Our goal is a bulk modulus of 113 GPa, within 2 GPa, among 10 crystals of space group P4mm that contain silver. We compute the bulk modulus of one candidate after another with PET-OMat-S in UPET.

The table lists the volume per atom of every candidate, taken from earlier calculations.

```
candidate   volume per atom (Å³)
CuAgIrRu                    14.6
Cd3CoCu3Ag                  15.7
Al3AgPtRh                   15.0
Cd3CoAgAu3                  18.1
Zr2Ti2CuAg                  18.4
TiCoCuAg                    14.2
Cd3CoNi3Ag                  15.3
Cd3CoAgPd3                  17.1
Al3FeNi3Ag                  12.5
CoCu2Ag3                    14.7
```

Earlier results for crystals of space group P4mm that contain silver show that those with a larger volume per atom mostly have a lower bulk modulus. We use this to guide the choice.

First we calculate Cd3CoAgPd3, which gives a bulk modulus of 94 GPa. Too low. A smaller volume per atom should help, so we try Cd3CoCu3Ag (15.7 Å³) and get 92 GPa. Cd3CoCu3Ag goes the wrong way. The rule of thumb fails here, and other factors besides the volume per atom matter. Since the value lies below the target, we move to a smaller volume per atom and take TiCoCuAg, at 14.2 Å³. It yields 125 GPa. A linear estimate from the last two results points to a volume per atom of about 14.7 Å³. We take CoCu2Ag3, at 14.7 Å³ the closest remaining candidate, and obtain 113 GPa. The result lies within the tolerance of the target, which makes this the crystal we seek.